### How the mean nearest-neighbour distance of LaTiSi2 (Pmn2_1) responds to biaxial strain in the (001) plane

We seek the biaxial strain in the (001) plane for which the mean nearest-neighbour distance of LaTiSi2 (Pmn2_1) equals 2.6343 Å within 0.0008 Å. The calculations are done with PBE using GPAW. Calculations could be carried out at -0.5, 0, +0.5 and +1 % and at no other settings.

A first calculation at +0.5 % returns 2.6447 Å. The value obtained so far is too high. Since stretching a crystal usually moves its atoms apart, the search moves to 0 %. This run gives 2.6396 Å. A linear estimate from the last two points puts the target near -0.52 %. We run at -0.5 %, the closest setting available. The result is 2.6343 Å. The tolerance is met, and the search stops after three runs.